This entry records a search among 9 crystals with the wurtzite structure for one with a band gap of 4.09 eV, to within 0.09 eV. Candidates are calculated one after another using AM05 in Quantum ESPRESSO 7.5.

The table below lists the volume per atom of the candidates, taken from previous calculations.

```
candidate  volume per atom (Å³)
ZnS                       19.26
ZnTe                      28.30
InP                       25.33
GaN                       11.40
AlN                       10.50
InN                       15.58
ZnO                       11.84
InSb                      34.89
GaP                       20.14
```

Among crystals with the wurtzite structure, a larger volume per atom has in earlier results mostly gone with a smaller band gap, and the selection is made accordingly. For GaN, the first candidate, the calculation gave 1.89 eV. Too low. Following the rule of thumb, AlN was chosen next for its smaller volume per atom of 10.50 Å³, and it gave 4.04 eV. The result matches the target of 4.09 eV, so this is the crystal that was looked for. The search took two runs.